For Mo2N (I4_1/amd), the biaxial strain in the (001) plane is sought that yields a density of 9.776 g/cm³, with a tolerance of 0.020 g/cm³. Answers are obtained from PBEsol calculations carried out with VASP. In the present work, only the settings -2, -1, 0, +1 and +2 % were accessible to calculation.

The first run, at 0 %, gives 9.669 g/cm³. The current value is too low. As stretching a crystal usually lowers its density, the appropriate next setting is -1 %, for which the calculation returned 9.764 g/cm³. The result agrees with the target of 9.776 g/cm³ within the tolerance, which concludes the search.